Objective: one of 9 crystals that contain manganese with a Fermi velocity of 3.0 ×10⁵ m/s, to within 0.3 ×10⁵ m/s. Method: r2SCAN in GPAW, one candidate per run.

Previously calculated volumes per atom for all candidates are as follows.

```
candidate,structure,volume per atom (Å³)
MnAlAu2,Heusler,16.3
MnGaCo2,Heusler,11.5
MnAg3,Cu3Au type,17.2
MnFeNi,P3m1,10.3
MnBi,NiAs type,24.4
Mn2CoNi,P4/mmm,12.1
MnSi2,I4/mmm,11.6
MnRh,CsCl type,14.0
MnIn2,P4/mmm,22.5
```

Earlier results for crystals that contain manganese show that a larger volume per atom mostly accompanies a higher Fermi velocity. This trend guides the choice of candidates.

For MnBi, the first candidate, the calculated Fermi velocity is 6.9 ×10⁵ m/s. Since the result is too high, the next candidate has a smaller volume per atom. MnAg3, with 17.2 Å³, gives 9.1 ×10⁵ m/s. MnAg3 departs from the assumed trend, so factors other than volume per atom also contribute. The search continues. The next candidate, MnFeNi, has a smaller volume per atom of 10.3 Å³, chosen because the last result was too high. Its result is 2.9 ×10⁵ m/s. This crystal meets the criterion. The search ends after three runs.